The band gap of ScGaO3 (R32) is to be brought to 4.029 eV, within 0.030 eV, by adjusting the share of Ga replaced by Al. Each setting is calculated with PBEsol using Quantum ESPRESSO. Calculations are available only at the following settings: 0, 25, 50, 75 and 100 %.

The search begins at 100 %, which gives 4.410 eV. The search proceeds to 75 % and obtains 4.360 eV. This follows from the first run, made at the edge of the range, having returned too high a value, which left only one side to explore. That moved towards the target without reaching it, so the search goes further, to 50 %, which gives 4.259 eV.

The last step went the right way but not far enough, so the next run is at 25 %. It gives 4.018 eV. This value is acceptable, being within the tolerance, and the search concludes with four runs in all. Between the runs, interpolation puts exactly 4.029 eV at about 26.1 %.